### Target minimum direct gap for BaSrZrTiO6 (Pmm2) and the biaxial strain in the (001) plane that yields it

The minimum direct gap of BaSrZrTiO6 (Pmm2) depends on the biaxial strain in the (001) plane. Which biaxial strain in the (001) plane gives 3.07 eV, within 0.02 eV? rSCAN calculations in VASP are used to find out. Geometries were not relaxed here. They were taken from a relaxation with r2SCAN. Runs are available only at 0, +1.5, +3 and +4.5 %.

The search starts at 0 %. The result is 3.19 eV.

The first run used the setting at the end of the range, and its value was too high. Only settings on one side remain. The next run uses +1.5 % and gives 3.06 eV.

That is close enough to 3.07 eV. Search done after two runs.

For exactly 3.07 eV, interpolation between runs gives about +1.38 %.